Band gap among crystals that contain zinc

Which of 13 crystals that contain zinc has a band gap of 1.11 eV, within 0.09 eV? Candidates are calculated one after another with PBEsol in GPAW 26.7.0. All structures were first relaxed with PBE. Each candidate's mean atomic mass, known beforehand, is given in the following table.

```
candidate             mean atomic mass (u)
ZnAl3Pt12 (P4/mmm)                  155.46
ZnBeS2 (I-42d)                       34.63
Zn2Cd3S5 (Cm)                        62.83
ZnPbSe2 (P3m1)                      107.63
Ti2MnZnO6 (R3)                       31.20
ZnCdTeSe (R3m)                       96.09
Zn4TeSe2S (Ama2)                     72.39
ZnO (wurtzite)                       40.69
Mn3ZnGa2Co2N2 (Fmmm)                 51.55
Zn2CdSbP (P4mm)                      79.18
MgZn2CdSe4 (Pm)                      72.92
ZnGeO3 (Ibam)                        37.20
Zn2HgSeS2 (P3m1)                     79.07
```

Within crystals that contain zinc, earlier results link a higher mean atomic mass to a smaller band gap in most cases, which guides the choice of candidates.

The search opens with Zn2CdSbP, whose band gap comes out as 0.00 eV. With the result too low, ZnGeO3 is chosen for its lower mean atomic mass of 37.20 u. It returns 2.27 eV. The last two points, taken on a straight line, suggest a mean atomic mass of about 58.65 u. The best remaining match is Zn2Cd3S5, with 62.83 u, and its result is 1.17 eV. That value meets the target of 1.11 eV, so this crystal is the one looked for.